Calculations with MACE-MPA-0, performed in MACE 0.3.16, are used to determine the biaxial strain in the (001) plane at which Lu2Ti2O7 (Fd-3m) attains a mean nearest-neighbour distance of 1.995 Å, within 0.001 Å. The admissible settings for a run are limited to -3, -2, -1 and 0 %.

Starting at 0 %, the calculation gives 2.019 Å. At this stage the result was too high. It is known that stretching a crystal usually moves its atoms apart. Accordingly, the search moved to -1 %, where the calculated value was 2.011 Å. A straight line through the last two runs reaches the target at about -3.0 %. The nearest available setting, -3 %, gives 1.995 Å. As this is within the tolerance of the target value, no further runs were made. The search required three runs.